### Workflow record: density of Mn3Co3Sn2 (P4mm) controlled by strain along [100] under uniaxial stress

The aim was to find the strain along [100] under uniaxial stress at which the density of Mn3Co3Sn2 (P4mm) reached 8.899 g/cm³, within 0.010 g/cm³. Calculations with SevenNet-l3i5 in SevenNet 0.13.0 were used to answer this. Only the settings 0, +0.75, +1.5 and +2.25 % were available for the runs.

Starting at +2.25 %, the calculated value was 8.653 g/cm³. At this point the result was too low. It is known that stretching a crystal usually lowers its density. The search therefore moved to +0.75 %, which gave 8.759 g/cm³.

The previous step moved in the right direction without reaching the target, so the search continued at 0 %, which gave 8.893 g/cm³. This was within the tolerance of the target, and the search ended after three runs.